# Lattice parameter c of Si2GeC (P3m1) as a function of share of Si replaced by Ga

The aim is to find the share of Si replaced by Ga at which Si2GeC (P3m1) has a lattice parameter c of 6.00 Å within 0.01 Å, using PBE calculations in VASP. Runs are available only at 0, 5.56, 12.5 and 25 %.

The first run, at 0 %, gives 5.96 Å. A run at one limit of the range gave a value that is too low. The search can only move inward from there. Next comes 5.56 %, with a result of 6.00 Å. This is within the tolerance, and the search ends.